Finding the biaxial strain in the (100) plane for a set mean nearest-neighbour distance in AuSi2N3 (Cmc2_1)

At which biaxial strain in the (100) plane does the mean nearest-neighbour distance of AuSi2N3 (Cmc2_1) come to 1.807 Å, within 0.001 Å? Calculations with PET-OMat-S+D3(BJ) in UPET answer this. Only the settings -1.2, 0, +1.2 and +2.4 % are available for this search.

A first run at 0 % returns 1.814 Å.
The value so far is too high. Since stretching a crystal usually moves its atoms apart, the search moves to −1.2 %, which gives 1.807 Å.
This meets the target of 1.807 Å within the tolerance, so no further run follows.